**Matching a target formation energy among crystals that contain molybdenum**

Here we search 12 crystals that contain molybdenum for a formation energy of −0.8097 eV/atom, to within 0.0400 eV/atom. Each candidate is calculated in turn with PBEsol, using Quantum ESPRESSO.

The table below gives the known mean atomic mass of each candidate.

| candidate | mean atomic mass (u) |
|---|---|
| MoAs (P6_3/mmc) | 85 |
| TiMo6 (C2/m) | 89 |
| NbMo (Imm2) | 94 |
| CoRu3Mo3 (R3m) | 93 |
| VMo (Cmmm) | 73 |
| W4Mo3 (Fmm2) | 146 |
| ScMnCoMo (P4mm) | 64 |
| TaMoN2 (P-3m1) | 76 |
| NbCr2MoN4 (Pmm2) | 44 |
| TiTaAlMo (P4mm) | 88 |
| Mn2MoGeO7 (Cm) | 35 |
| MoSiAs (P4/nmm) | 66 |

In earlier results for crystals that contain molybdenum, a higher formation energy mostly came with a higher mean atomic mass, so the mean atomic mass serves as a guide. For the first candidate, NbMo, the calculated formation energy is −0.1017 eV/atom. Too high, so the next pick has a lower mean atomic mass. That is MoSiAs, at 66 u, and it comes out at −0.3322 eV/atom. Above target. Next is NbCr2MoN4, chosen for its lower mean atomic mass (44 u), and it gives −0.7832 eV/atom. That matches −0.8097 eV/atom closely enough, so this crystal is the one.